To find the pressure at which Mg2Si (antifluorite) has a mean nearest-neighbour distance of 2.651 Å (within 0.003 Å), I ran a series of LDA calculations in GPAW. Calculations can only be run at the following settings: 0, 1.5, 3 and 4.5 GPa.

At 0 GPa, the calculation gives 2.711 Å.
At this point the result is too high. It is known that pressure usually brings the atoms closer together, so the search moves to 1.5 GPa. This gives 2.689 Å.
Linearly, the target would be reached at about 4.1 GPa. The nearest setting available is 4.5 GPa, and it yields 2.651 Å.
This lies within the tolerance, so the search ends here.